The search concerns which of 15 crystals of space group P2/m has a formation energy of -0.36 eV/atom to within 0.09 eV/atom. Candidates are evaluated one by one using PET-MAD-S 1.6 in UPET 0.3.1.

The candidates are listed below together with their known mean atomic masses.

```
candidate  mean atomic mass (u)
TaWMo2                   139.17
ZnGaAgAs2                 78.56
ZrWMo2N4                  65.37
NaLi2F3                   15.64
TiTaMo2                  105.18
CaZn2AsP                  55.35
YGa2InN4                  49.90
Sc2InBN4                  33.95
YAl5N6                    25.65
HfTiMo2N4                 59.29
HfTi2NbN4                 52.89
Cs5RbBr6                 102.45
Pb4TeSeS2                137.44
Ga3SbAs2                  80.13
NbW2MoSi8                 65.10
```

Among crystals of space group P2/m, a higher formation energy has mostly been found together with a higher mean atomic mass in earlier work. The selection is guided accordingly.

Calculation of the first candidate, TiTaMo2, gives -0.10 eV/atom.

As the result is too high, Ga3SbAs2 is calculated next, its mean atomic mass of 80.13 u being lower. It yields 0.03 eV/atom.

The result for Ga3SbAs2 moves away from the target, contrary to the rule of thumb, indicating that mean atomic mass alone does not determine the outcome. The search is continued. As the result is too high, NbW2MoSi8 is calculated next, its mean atomic mass of 65.10 u being lower. It yields -0.39 eV/atom.

The target of -0.36 eV/atom is thus met by this crystal, and no further candidates were examined.